The target is a minimum direct gap of 0.214 eV for Zn2CdO3 (Cmc2_1), with an accepted deviation of 0.004 eV. The required biaxial strain in the (001) plane is found from a series of PBE calculations in VASP 6.6.1. No setting other than -2, -1, 0, +1 and +2 % can be used in a run.

The first run is made at −2 % and gives 0.174 eV. Because the first run was placed at the end of the available range and its value was too low, the search is restricted to the settings on one side. The next run uses 0 %, and 0.222 eV is obtained.

The runs at −2 % and 0 % lie on either side of the target, so an intermediate setting of −1 % is used. This gives 0.200 eV. The search is closed without a setting that meets the tolerance. For −1 % and 0 %, neighbouring settings, the results enclose the target of 0.214 eV, but both miss it by more than allowed. 0 % gives the closer result, 0.222 eV. From a linear fit through the two results, about −0.4 % is estimated for the target.

A complete record of the runs is given in the following table, ordered as they were performed.

| strain (%) | minimum direct gap (eV) |
|---|---|
| −2 | 0.174 |
| 0 | 0.222 |
| −1 | 0.200 |